# Strain along [100] under uniaxial stress needed for a chosen minimum direct gap in ZnBeS2 (P-4m2)

Goal: find the strain along [100] under uniaxial stress that gives ZnBeS2 (P-4m2) a minimum direct gap of 3.986 eV, to within 0.010 eV. Each run is an HSEsol calculation in VASP 6.6.1. The relaxed structures come from PBEsol. The available settings are -3.6, -2.4, -1.2 and 0 %. No other settings can be run.

Starting at 0 % yields 4.064 eV. The first run used an end setting and gave a value that was too high. Only settings on one side remain. The next is -2.4 %, which gives 3.965 eV. At -2.4 % and 0 % the value is on opposite sides of the target. A run at -1.2 % gives 4.024 eV. Between -2.4 % and -1.2 % there is no further setting to try. Their results enclose the target of 3.986 eV, yet neither meets the tolerance. The best is -2.4 %, at 3.965 eV. A linear estimate puts the target at about -2.0 %.